Here is a search problem. For CrMoC2 (P6_3/mmc), at which biaxial strain in the (0001) plane does the volume per atom come to 9.52 Å³ within 0.01 Å³? The runs use PET-OMat-S in UPET 0.3.1. Keep in mind that results can be obtained for -0.5, 0, +0.5 and +1 % only, so those are the settings we can check.

At 0 %, the first calculation gives 9.38 Å³.

The value so far is too low. Since stretching a crystal usually gives it more volume, the next setting should be +1 %. It gives 9.52 Å³.

We are within the tolerance now, and the search stops.